Candidates: 14 crystals of two elements. Target: a minimum direct gap of 4.0 eV, within 0.2 eV. Method r2SCAN, code GPAW 26.7.0, one candidate per run. The structures used here come from an earlier relaxation with PBE. The table below lists the mean atomic mass already known for each candidate.

```
candidate          mean atomic mass (u)
GeO2 (P4_12_12)                   34.88
SnO2 (P4_2/nmc)                   50.24
MgTe (P6_422)                     75.95
SiO2 (P6_3/mmc)                   20.03
SiGe5 (Imm2)                      65.21
BiF3 (Pnma)                       66.49
GeO2 (P6_222)                     34.88
SiC (zinc blende)                 20.05
HfSe2 (I-42d)                    112.14
SiO2 (rutile)                     20.03
HfO2 (rutile)                     70.16
NaF (rock salt)                   20.99
K3P (P6_3/mmc)                    37.07
BP (R-3m)                         20.89
```

In earlier results for crystals of two elements, the minimum direct gap is mostly smaller when the mean atomic mass is higher. This is used to choose the next candidate. Run 1 is SiO2 (rutile). Its minimum direct gap is 6.1 eV. The value is above the target, so SnO2 comes next. Its mean atomic mass, 50.24 u, is higher, and its result is 1.4 eV. To bring the value up, SiC is taken next, with a lower mean atomic mass of 20.05 u. It gives 5.1 eV. Too high. The next choice is GeO2 (P4_12_12), whose mean atomic mass is higher at 34.88 u. It yields 3.9 eV. With 3.9 eV, GeO2 (P4_12_12) meets the target after four runs.